This section records a search among 10 crystals that contain sulfur for one with a minimum direct gap of 1.0 eV, within 0.1 eV. Each candidate was calculated in turn with LDA in FLEUR MaX-R8.1. The structures used here were relaxed beforehand with HSE06. The table below gives the known mean atomic mass of every candidate.

| candidate | structure | mean atomic mass (u) |
|---|---|---|
| TiCu2HgS4 | I-42m | 62.97 |
| GaCuS2 | R-3m | 49.35 |
| SnS | Cmcm | 75.38 |
| Ba2MgS3 | P-3m1 | 65.86 |
| AgGaS2 | P3m1 | 60.43 |
| Mg2SeS | P-4m2 | 39.91 |
| PbS | rock salt | 119.63 |
| ScAgS2 | P3m1 | 54.24 |
| ZnS | wurtzite | 48.72 |
| Sr2MgS3 | P-3m1 | 49.29 |

I relied on a trend seen in earlier results for crystals that contain sulfur: where the mean atomic mass is higher, the minimum direct gap mostly falls. My first calculation was for TiCu2HgS4. The result is 0.4 eV. The result lies below the target, so the next candidate was ZnS, with a lower mean atomic mass of 48.72 u. Its result is 1.9 eV. The linear estimate from the last two results is a mean atomic mass of about 57.27 u. Among the remaining crystals, ScAgS2 with 54.24 u is nearest, and its result is 1.7 eV. That is too high, so I turned next to a crystal with a higher mean atomic mass: AgGaS2, whose mean atomic mass is 60.43 u. It gives 1.0 eV. I therefore take this crystal as the answer to the search, after four runs in total.